This section reports on a search among 10 crystals of space group P2 for one with a band gap of 4.1 eV, with a tolerance of 0.2 eV. Each candidate is calculated in turn with SCAN in VASP. The structures used here were relaxed beforehand with r2SCAN.

The known values of mean atomic mass for the candidates are collected in the table below.

| candidate | mean atomic mass (u) |
|---|---|
| TiTaWSi6 | 64.57 |
| Sc2TaNbO8 | 40.98 |
| WSiGeO6 | 42.28 |
| HfSiGeO6 | 41.69 |
| LuYTa2O8 | 62.81 |
| ZrTiWSi6 | 54.60 |
| TiNbWSi6 | 54.79 |
| LaYNb2O8 | 45.13 |
| Y2TaNbO8 | 48.30 |
| TiVWSi6 | 50.13 |

Within crystals of space group P2, earlier results suggest that the band gap is mostly smaller where the mean atomic mass is higher. The candidates are chosen with this in mind. The search started from LaYNb2O8, for which the calculated band gap is 3.8 eV. As the value is too low, the search moved to a lower mean atomic mass, taking WSiGeO6 (42.28 u). The outcome was 1.2 eV. The outcome for WSiGeO6 departs from the rule of thumb, as it moved away from the target. This shows that mean atomic mass alone does not decide the matter. The search goes on. Because the result is too low, a candidate with a lower mean atomic mass followed, namely Sc2TaNbO8 with 40.98 u. The calculated value is 4.1 eV. This crystal meets the requirement, and the search is accordingly closed.